**Searching crystals that contain indium for a target band gap**

Target: a band gap of 1.8 eV, within 0.1 eV, from a pool of 12 crystals that contain indium. Each run covers one candidate, using r2SCAN in VASP. All crystal structures used here come from an earlier relaxation with PBEsol.

Below, every candidate appears with its known mean atomic mass.

```
candidate         mean atomic mass (u)
In2BP3 (I-4m2)                    55.6
Al2InAs3 (P3m1)                   65.6
In5TlBi6 (P-4m2)                 169.4
AlGaIn2Se4 (Pm)                   80.3
Al3In (I4/mmm)                    48.9
In2TeS (Ima2)                     97.3
Al2GaInP4 (Pmm2)                  45.3
InCuO3 (R3m)                      45.3
Mg2In2HgPb (Pm)                  114.3
CaInAs (P3m1)                     76.6
Al3InO6 (Pc)                      29.2
Al2GaInN4 (Pm)                    36.8
```

For crystals that contain indium, earlier results mostly pair a higher mean atomic mass with a smaller band gap. Candidates are picked with this in mind.

1. A first run on Al3In yields 0.0 eV.
2. The value lies below the target. Next is Al3InO6, whose mean atomic mass of 29.2 u is lower, and it gives 4.3 eV.
3. The linear estimate from the last two results is a mean atomic mass of about 40.7 u. Al2GaInN4, with 36.8 u, is nearest among those left and gives 2.3 eV.
4. The value lies above the target. Next is Al2GaInP4, whose mean atomic mass of 45.3 u is higher, and it gives 1.8 eV.

The search is therefore over: this crystal meets 1.8 eV.